### Finding the biaxial strain in the (001) plane that gives GaIn2S3 (Immm) a wanted in-plane stress

At which biaxial strain in the (001) plane does the in-plane stress of GaIn2S3 (Immm) reach 0.6 GPa, within 0.1 GPa? To answer this, calculations with PET-OMat-S in UPET are run at several settings. The calculations, however, can only be carried out at -1.5, -0.75, +0.75 and +1.5 %, and at no other settings.

The search opens with a run at -1.5 %, and the result is -1.4 GPa. The result up to this point is too low. It is known that more stretching needs more tensile stress, so the setting has to be shifted accordingly, and with -0.75 % the calculation gives -0.7 GPa. The linear estimate based on the two most recent runs is about +0.64 %. Since +0.75 % is the nearest setting available, we calculate there and find 0.6 GPa. This meets the target of 0.6 GPa within the tolerance, and so the search is finished.